Determination of the strain along [010] under uniaxial stress at which MnNiGe (Pnma) attains a target volume per atom

For MnNiGe (Pnma), the strain along [010] under uniaxial stress giving a volume per atom of 13.091 Å³, with a tolerance of 0.004 Å³, was searched for. The calculations were carried out at the PBE level using Quantum ESPRESSO 7.5. The accessible settings are restricted to 0, +1.2, +2.4 and +3.6 %, and no runs are possible at any other value.

At 0 %, a value of 13.063 Å³ was obtained in the first run. A value that is too low has been obtained up to this point. Since stretching a crystal usually gives it more volume, the setting +2.4 % is selected next, and the result is 13.111 Å³. According to a straight line through the last two runs, the target lies at about +1.4 %. The closest setting available, +1.2 %, gave 13.091 Å³. The tolerance is met, and the search is concluded with three runs in total.